The question is which strain along [010] under uniaxial stress brings the volume per atom of InBrO (Pmmn) to 22.07 Å³, within 0.02 Å³. Each run uses PBE+D3(BJ) in VASP 6.6.1. Only the settings 0, +1.5, +3 and +4.5 % are available for runs.

A first calculation at 0 % yields 21.71 Å³. The current value is too low. As stretching a crystal usually gives it more volume, the search steps to +1.5 % and obtains 21.83 Å³. The last two runs, joined by a straight line, point to about +4.5 %. +4.5 % is the closest available and gives 22.08 Å³. That is close enough to 22.07 Å³, within tolerance, so no further run is made.